The strain normal to the plane of Fe5Co4Pd (P4/mmm) is to be brought to 1.411 % (tolerance 0.300 %) by varying the biaxial strain in the (001) plane. Each run uses CHGNet 0.3.0 in the chgnet package. Available settings for the runs: -2, -1, +1 and +2 %. No other values can be run.

Run 1, at -2 %, gives 3.181 %.

The value is too high. A crystal that is stretched in a plane usually gets thinner across it, so the search moves to -1 %, which gives 1.600 %.

That meets the target 1.411 % within tolerance. Search stopped after two runs.